My aim was to find a crystal among 10 crystals that contain indium with a transverse speed of sound of 1.5 km/s, allowing a deviation of 0.1 km/s. Each candidate was calculated separately with PET-MAD-S 1.6 in UPET. The following table shows the mean nearest-neighbour distance of the candidates, as known from earlier calculations.

| candidate | structure | mean nearest-neighbour distance (Å) |
|---|---|---|
| AlGaIn6P8 | P1 | 2.461 |
| GaInBSb3 | Imm2 | 2.533 |
| Al2Ga3InN6 | Pm | 1.925 |
| In4B3P7 | R3m | 2.201 |
| Sc2Al3InN6 | Amm2 | 2.041 |
| CaIn2O4 | spinel | 2.201 |
| InAu2Sb | P-6m2 | 2.826 |
| Ti4InSnC2 | P-6m2 | 2.346 |
| InCuPdBi | P3m1 | 2.674 |
| Al5In2Sb4AsP2 | Cm | 2.533 |

Since earlier results for crystals that contain indium show that a larger mean nearest-neighbour distance mostly means a lower transverse speed of sound, I used the mean nearest-neighbour distance to decide where to look next.

For Ti4InSnC2, the first candidate, I got a transverse speed of sound of 3.8 km/s.

The value was too high. I therefore picked InAu2Sb, with a larger mean nearest-neighbour distance of 2.826 Å, and got 1.5 km/s.

This crystal matches the target of 1.5 km/s within the tolerance, which ended my search.